# Finding the biaxial strain in the (10-10) plane at which PdAs2O6 (P-31m) has the desired in-plane stress

At what biaxial strain in the (10-10) plane does the in-plane stress of PdAs2O6 (P-31m) reach 2.28 GPa, within 0.20 GPa? This is determined by calculations with PBEsol in Quantum ESPRESSO 7.5. The runs are restricted to the settings -1, -0.5, +0.5 and +1 %. Intermediate values cannot be computed.

The initial run at -1 % gives a value of -2.44 GPa. As more stretching needs more tensile stress, and the present result is too low, the setting +0.5 % lies on the appropriate side. Its run gives 1.18 GPa. By a linear estimate from the last two runs, the target lies near +0.96 %. The closest available setting, +1 %, gives 2.31 GPa. The target is 2.28 GPa, and this result falls within the tolerance. The search ends after three runs.